### Finding a crystal with a chosen change in volume per atom among point defects in crystals that contain sulfur

I want to find, among 10 point defects in crystals that contain sulfur, one with a change in volume per atom of -3.72 %, within 0.20 %. I compute the candidates one after another with r2SCAN+D3(BJ) in VASP.

Known values of the distance to the site's neighbours, from earlier calculations, for each candidate:

```
candidate   crystal structure                      defect  mean distance to neighbours (Å)
Sn4SeS7                  P3m1  As-doped, cell of 36 atoms                             2.66
Hf2Se3S                  P3m1  Ta-doped, cell of 24 atoms                             2.56
ZrHf3S8                  C2/m                    6.25% As                             2.67
ZrPtSe2S2                P3m1  Cl-doped, cell of 24 atoms                             2.67
Sb2S3                    C2/m  Mg-doped, cell of 30 atoms                             2.48
HfTi4Se7S3               P3m1                     16.7% P                             2.46
Bi2S3                    R-3m                    4.76% Sb                             2.99
Sb2AsS2                  C2/m  Ge-doped, cell of 30 atoms                             2.60
ZnIn2S4                   R3m                      25% Sb                             2.86
PtSnSe2S2                P2/m  Rh-doped, cell of 24 atoms                             2.46
```

Guide for the search: among point defects in crystals that contain sulfur, earlier results show that a larger distance to the site's neighbours mostly comes with a larger change in volume per atom.

I start with Ta-doped Hf2Se3S. Its change in volume per atom comes out as -1.66 %. With the result above the target, I go to a smaller distance to the site's neighbours and calculate Rh-doped PtSnSe2S2 (2.46 Å). It gives -3.61 %. The calculation for Rh-doped PtSnSe2S2 gives -3.61 %, which meets the target of -3.72 %. The search is finished after two runs.